**Ta2NbCo8Mo (P3m1): the strain along [0001] under uniaxial stress at which a target density is reached**

The density of Ta2NbCo8Mo (P3m1) is to be brought to 11.345 g/cm³, within 0.009 g/cm³, by choice of the strain along [0001] under uniaxial stress. Runs at several settings are calculated with PET-OMat-S in UPET. Only the settings -1.6, -0.8, 0, +0.8 and +1.6 % can be used for the runs.

First, 0 % is tried. This gives 11.324 g/cm³.
It is known that stretching a crystal usually lowers its density. With the current value too low, the search was therefore moved to -0.8 %, which gave 11.368 g/cm³.
Between the neighbouring settings -0.8 % and 0 % the target of 11.345 g/cm³ is crossed, yet neither result falls within the tolerance. The best result, 11.324 g/cm³, was obtained at 0 %. If a straight line is drawn between the two results, 11.345 g/cm³ is reached at about -0.38 %.